# Locating a crystal with a specified density among crystals of space group P4/mmm

To find a crystal among 12 crystals of space group P4/mmm with a density of 5.59 g/cm³, within 0.20 g/cm³, the candidates were calculated one by one with PET-OMat-S, using UPET.

The table below gives the mean atomic mass of every candidate, which was known beforehand.

| candidate | mean atomic mass (u) |
|---|---|
| Fe5Co3Ni2 | 57.3 |
| SrCaNb2O6 | 41.0 |
| TaNbNi6 | 78.3 |
| Sn3PbSe2S2 | 98.2 |
| Fe3Co4Pt | 74.8 |
| HfNbN2 | 74.9 |
| Fe2Co3Ru | 64.9 |
| LiCdAu6 | 162.6 |
| BaSrTi2O6 | 41.7 |
| Zr2TiNbN4 | 47.4 |
| GeSnSe2 | 87.3 |
| Zn2Ru4GeSn | 90.8 |

Among crystals of space group P4/mmm, earlier results had shown that a higher mean atomic mass was mostly accompanied by a higher density. I used this to choose the next candidate.

First, Fe2Co3Ru was calculated, with a result of 9.15 g/cm³.

This was too high, so a crystal with a lower mean atomic mass was tried next: SrCaNb2O6, with a mean atomic mass of 41.0 u. It gave 5.04 g/cm³.

Based on a linear estimate from the last two results, the target corresponded to a mean atomic mass of about 44.2 u. Next came BaSrTi2O6, the nearest remaining candidate (41.7 u), which gave 5.45 g/cm³.

This crystal met the target within the tolerance, which concluded the search after three runs.